Question: at which share of Sr replaced by Ca does the density of Sr2HfSnO6 (I4/m) reach 7.05 g/cm³, within 0.04 g/cm³? We answer it with calculations using PBEsol in VASP 6.6.1. The available settings are 0, 25, 50, 75 and 100 %. There are no runs at any other setting.

The first run is at 75 % and gives 6.44 g/cm³. 50 % next, since the result is too low and a single run shows no direction. It gives 6.66 g/cm³. A straight line through the last two runs reaches the target at about 6 %. The nearest available setting is 0 %, which gives 7.07 g/cm³. That is within the tolerance, so the search stops here.